**Which number of layers gives PbBr2 (R-3m) the wanted band gap**

The target is a band gap of 2.50 eV for PbBr2 (R-3m), with a tolerance of 0.02 eV. The setting varied is number of layers. Each run is an LDA (VWN) calculation in FLEUR MaX-R8.1. Before these calculations, each structure had been relaxed with rVV10. Only 1, 2, 3 and 5 layers can be used as settings.

The first run, at 3 layers, gives 2.41 eV.
Too low. A single run cannot show the direction, so 2 layers is tried next. It gives 2.49 eV.
This is within the tolerance of the target. The search ends.